Which of 11 crystals that contain indium has a band gap of 2.2 eV, within 0.1 eV? Calculations with AM05 in SIESTA, one candidate at a time, can find out. These values rest on structures that had already been relaxed with a different method, PBE.

Already on hand for all candidates is the mean atomic mass, given below.

| candidate | structure | mean atomic mass (u) |
|---|---|---|
| ScAlInN3 | P3m1 | 38.1 |
| AlInO3 | R3 | 38.0 |
| Ga2InSbAs2 | P3m1 | 87.6 |
| AlGa2In3N6 | Cm | 49.6 |
| GaInO3 | Cm | 46.5 |
| Al3InP4 | P-43m | 40.0 |
| AlGa2InAs4 | R3m | 72.6 |
| La4InGe4Sn | P4/m | 108.0 |
| NbInSn2O6 | Amm2 | 54.1 |
| AlGa3In3Sb7 | R3m | 102.4 |
| YSc2InN4 | Pmm2 | 43.7 |

Previous results offer a hint for crystals that contain indium: where the mean atomic mass is higher, the band gap is mostly smaller.

The search starts with NbInSn2O6, which gives 1.8 eV. Since the value is below the target, Al3InP4 follows, its mean atomic mass of 40.0 u being lower. It returns 1.7 eV. The result for Al3InP4 moved away from the target, against the rule of thumb, so mean atomic mass is not all that counts. The search goes on. To bring the value up, a crystal with a lower mean atomic mass is chosen: AlInO3, at 38.0 u. It gives 2.2 eV. This crystal fits, and the search ends here.